Out of 11 crystals of space group P-6m2 that contain ruthenium, we want the one with a mean nearest-neighbour distance of 2.6439 Å, within 0.0080 Å. Calculations use MACE-MPA-0 in MACE and treat one candidate at a time. As a guide we use the mean atomic mass, known for all candidates and listed below.

```
candidate,mean atomic mass (u)
Pt3Ru5,136.32
CoIrRu2,113.32
PtRu5,116.74
PdIrRu2Si2,92.83
AlRu7,91.81
Al3Cu3Ru2,59.22
NiRu5,94.01
Ru3Mo,99.79
IrRu5,116.26
ZrRuN2,55.08
CdAu2Ru2Ge,130.19
```

Among crystals of space group P-6m2 that contain ruthenium, a higher mean atomic mass has so far mostly gone with a larger mean nearest-neighbour distance. This guides the choice of the next candidate. We start with Pt3Ru5 and obtain 2.6715 Å. The value exceeds the target. Next is CdAu2Ru2Ge, with a lower mean atomic mass, namely 130.19 u. The calculation gives 2.6644 Å. A linear estimate from the last two points suggests a mean atomic mass near 112.49 u. The closest remaining candidate is CoIrRu2, at 113.32 u, which gives 2.5950 Å. Fitting a straight line to the last two results points to a mean atomic mass of about 125.21 u. The nearest candidate left is PtRu5 with 116.74 u, and we find 2.6484 Å. So this is the crystal we were looking for.